Which of the crystals that contain gallium has the band gap we want?

The question is which of 10 crystals that contain gallium has a band gap of 1.80 eV, to within 0.07 eV. To answer it, we calculate the band gap candidate by candidate, using LAK in VASP. A different method, PBE, was used earlier to relax the crystal structures. We already have the mean atomic mass for all candidates, as listed here:

| candidate | structure | mean atomic mass (u) |
|---|---|---|
| AlGaInP3 | P3m1 | 50.74 |
| Ga5As4N | R3m | 66.23 |
| Sc3Ga2N5 | C2/m | 34.43 |
| ScGaN2 | P4/mmm | 35.67 |
| Ga4SbAs2N | Pm | 70.56 |
| GaInSe3 | R3c | 84.29 |
| GaAl3N4 | Pm | 25.84 |
| Ga5Sb2PN2 | Cm | 65.11 |
| CaGa2Sb2 | R-3m | 84.61 |
| Al2Ga3As5 | I-4m2 | 63.77 |

For crystals that contain gallium, a higher mean atomic mass mostly goes with a smaller band gap, as earlier results show. That helps us decide which candidate to try. For GaInSe3, the first one we try, the band gap is 0.00 eV. Since the result is too low, the next candidate should have a lower mean atomic mass. We take Al2Ga3As5 (63.77 u) and get 1.64 eV. We are below the target, which points to a lower mean atomic mass. The next candidate is AlGaInP3, with a mean atomic mass of 50.74 u, and it gives 1.84 eV. So this is the crystal we were looking for, and the search stops here after three runs.